We look for the pressure that brings the density of ZrHf (Cmmm) to 10.09 g/cm³ (tolerance 0.02 g/cm³), calculating with RPBE in VASP 6.6.1. Runs are restricted to 0, 1.5, 3 and 4.5 GPa, and no other settings can be requested.

The first run, at 0 GPa, gives 9.65 g/cm³. So far the result is too low. It is known that pressure raises the density, so 3 GPa is the next setting to try. It gives 9.96 g/cm³. A straight line through the two latest runs hits the target near 4.3 GPa, so the next run is at 4.5 GPa. It gives 10.10 g/cm³. With this result inside the tolerance, the search is complete.

The following table gives every run from this page in the order it was made.

| pressure (GPa) | density (g/cm³) |
|---|---|
| 0 | 9.65 |
| 3 | 9.96 |
| 4.5 | 10.10 |